Dependence of the band gap of Sn3Se4S2 (single layer) on share of Sn replaced by Ge

Target: a band gap of 0.811 eV for Sn3Se4S2 (single layer), to within 0.040 eV. Variable: share of Sn replaced by Ge. Calculations: HSE06, VASP. Structures: relaxed with PBEsol prior to the calculations reported here. Calculations are available only at 0, 33.3, 50 and 83.3 %.

An initial calculation at 33.3 % gives 1.184 eV.
Above target, direction unknown. A second run at 0 % gives 1.560 eV.
Since the result moved away from the target, the search turns to the other side, 83.3 %, giving 0.787 eV.
This is within the tolerance of the target, and the search ends.
Interpolation between the runs puts the exact value of 0.811 eV at about 80.3 %.